Refractive index at 589 nm with excitons as a selection criterion for crystals that contain beryllium

Among 9 crystals that contain beryllium we look for a crystal whose refractive index at 589 nm with excitons is 2.45 to within 0.03. Each candidate is calculated separately with HSE06+BSE, using VASP 6.6.1. Before these calculations, the structures had been relaxed with a different method, r2SCAN+D3(BJ).

The mean atomic mass of each candidate is known beforehand. The values are:

| candidate | mean atomic mass (u) |
|---|---|
| BeS (wurtzite) | 20.54 |
| BeSe (P-3m1) | 43.99 |
| BeS (NiAs type) | 20.54 |
| BeSe (zinc blende) | 43.99 |
| BeS (zinc blende) | 20.54 |
| BeSe (NiAs type) | 43.99 |
| BeS (P-3m1) | 20.54 |
| BeSe (wurtzite) | 43.99 |
| BeTe (P-3m1) | 68.31 |

For crystals that contain beryllium, earlier results indicate that a higher mean atomic mass mostly goes with a higher refractive index at 589 nm with excitons. The search uses this relation.

We start with BeSe (P-3m1), which gives 2.50.

The result is above the target. The next candidate should have a lower mean atomic mass, and BeS (wurtzite) (mean atomic mass 20.54 u) gives 2.43.

Since this value is within the tolerance of the target, the crystal is the one sought, found after two runs.